Which of 10 sheets that contain titanium has a work function of 5.576 eV, within 0.030 eV? I calculate the work function with PBEsol in GPAW 26.7.0, one candidate at a time. From earlier calculations, I already have the mean nearest-neighbour distance for every candidate:

| candidate | mean nearest-neighbour distance (Å) |
|---|---|
| TiReSe4 | 2.5027 |
| TiCl3 | 2.3962 |
| TiReS4 | 2.3731 |
| Zr2TiWSe8 | 2.5719 |
| HfTiV2O8 | 1.9597 |
| Ti3Se2S4 | 2.4203 |
| HfTiSe2S2 | 2.5011 |
| Zr2Ti2Te3Se5 | 2.6096 |
| TiWSe2S2 | 2.4411 |
| Zr2Ti2Se3S5 | 2.4726 |

My choice was guided by earlier results for sheets that contain titanium. In these, a larger mean nearest-neighbour distance mostly comes with a smaller work function.

I start with TiReSe4, whose work function comes out at 5.301 eV.

Since the value is below the target, I choose TiReS4, whose mean nearest-neighbour distance is smaller at 2.3731 Å. Its result is 5.840 eV.

A linear estimate from the last two results points to a mean nearest-neighbour distance near 2.4366 Å. The closest remaining candidate is TiWSe2S2, at 2.4411 Å, which gives 5.698 eV.

From a straight line through the last two points, the target should lie at a mean nearest-neighbour distance of about 2.4995 Å. Among the remaining crystals, HfTiSe2S2 at 2.5011 Å is closest. It gives 5.506 eV.

Drawing a straight line through the last two results, I expect the target at a mean nearest-neighbour distance of about 2.4792 Å. Zr2Ti2Se3S5, with 2.4726 Å, is nearest and gives 5.571 eV.

Zr2Ti2Se3S5 gives 5.571 eV and so meets the target of 5.576 eV, after five runs in all.